# Searching crystals of space group Fm-3m for a target minimum direct gap

In this example we search 9 crystals of space group Fm-3m for a minimum direct gap of 3.51 eV, allowing 0.07 eV, and we calculate the minimum direct gap of one candidate at a time with PBE+rVV10L in VASP 6.6.1. Before these calculations were made, the crystal structures had been relaxed with a different method, r2SCAN. As a guide, the following table gives the known mean atomic mass of each candidate.

\begin{tabular}{lr}
\hline
candidate & mean atomic mass (u) \\
\hline
K2SnBr6 & 75.1 \\
Sr2ZrHfO6 & 54.1 \\
Ba2ZrHfO6 & 64.0 \\
K2NaAsCl6 & 38.9 \\
Sr2HfSnO6 & 56.8 \\
Sr2HfGeO6 & 52.2 \\
Ca2ZrHfO6 & 44.6 \\
ZrHfPb2O6 & 78.0 \\
Sr2HfPbO6 & 65.7 \\
\hline
\end{tabular}

Within crystals of space group Fm-3m, earlier results show that a smaller minimum direct gap is mostly found together with a higher mean atomic mass, and we let this guide the choice. For the first candidate, K2SnBr6, the minimum direct gap comes to 1.19 eV. To raise the result, a candidate with a lower mean atomic mass is selected: Ca2ZrHfO6 (44.6 u), giving 3.49 eV. This crystal thus meets the target of 3.51 eV within the tolerance, and the search is complete after two runs.